**How to set the biaxial strain in the (001) plane so that AlGa2As3 (I-4m2) reaches a chosen volume per atom**

At what biaxial strain in the (001) plane does AlGa2As3 (I-4m2) reach a volume per atom of 22.295 Å³, to within 0.060 Å³? Calculations with PBEsol in VASP can settle this. The choice is limited to -2.4, -1.2, 0, +1.2 and +2.4 %, so any answer has to be one of those.

A first calculation at 0 % comes out at 22.771 Å³.
The value so far is too high. Since stretching a crystal usually gives it more volume, the next setting to try is -1.2 %, and that gives 22.478 Å³.
A linear estimate from the last two runs says about -1.9 %. So the next run is at -2.4 %, the nearest available, giving 22.172 Å³.
This is a case where the available settings are simply too coarse. The results for the neighbours -2.4 % and -1.2 % bracket 22.295 Å³, but neither is within tolerance. The nearest is -2.4 %, at 22.172 Å³. A straight-line interpolation between the two suggests about -1.9 %.